Worked example: finding the strain along [110] under uniaxial stress at which Na4MgTe2Cl2 (I4/mmm) reaches a chosen band gap

Here is a search problem. For Na4MgTe2Cl2 (I4/mmm), at which strain along [110] under uniaxial stress does the band gap come to 0.431 eV within 0.005 eV? The runs use LDA in Quantum ESPRESSO. All crystal structures were first relaxed with PBE, and the calculations were then done on those structures. Only the settings -2.25, -1.5, -0.75 and 0 % are open to us, so we work with these.

At 0 %, the first calculation gives 0.538 eV. We began at one end of the range and got a value above the target. The search can only continue in one direction now. Trying −0.75 % gives 0.508 eV.

The last two runs define a straight line that meets the target at around −2.67 %. At −2.25 %, the closest setting, we get 0.431 eV. The result falls within the tolerance, so the search is finished after three runs.